Which of 11 crystals that contain titanium has a formation energy of -0.62 eV/atom, within 0.06 eV/atom? The formation energy is calculated with PET-OMAD-S in UPET, one candidate at a time. For guidance, the mean atomic mass of each candidate is given here.

| candidate | mean atomic mass (u) |
|---|---|
| Ti2Cd (I4/mmm) | 69.4 |
| Ti8Al2C3N3 (P3m1) | 32.2 |
| Ti3GaC2 (P6_3/mmc) | 39.6 |
| Ti2Ta2NbSi5 (R3m) | 69.1 |
| TiWN (Cm) | 81.9 |
| Ti4NbN5 (R-3m) | 35.4 |
| Ba2TiNbS6 (P-3m1) | 60.8 |
| Zr4HfTi2NbSi8 (Pm) | 59.8 |
| HfTi2TaSi8 (Pm) | 56.7 |
| TiInAg2 (Heusler) | 94.6 |
| Ti3Ta3Al2C4 (P3m1) | 65.7 |

Among crystals that contain titanium, earlier results link a higher mean atomic mass to a higher formation energy in most cases. The search uses this.

The first run, on Ti8Al2C3N3, yields -1.27 eV/atom.

This is too low, so the next candidate has a higher mean atomic mass: HfTi2TaSi8, at 56.7 u. It gives -0.60 eV/atom.

The search ends here. This crystal meets the target of -0.62 eV/atom.